The aim is to find the biaxial strain in the (010) plane at which Al2InP3 (Pmm2) has a minimum direct gap of 1.0 eV, within 0.1 eV. The runs were made with PW91 in PySCF 2.15.1. Structural relaxation had been done earlier, with PBE. The choice is limited to -3.6, -2.4, -1.2 and 0 %, since these are the only settings at which runs can be made.

At -1.2 %, the first run yields 1.5 eV. With the result too high and only one point so far, a second run at -3.6 % is needed. It yields 1.0 eV. The result lies within the tolerance, and the search stops here.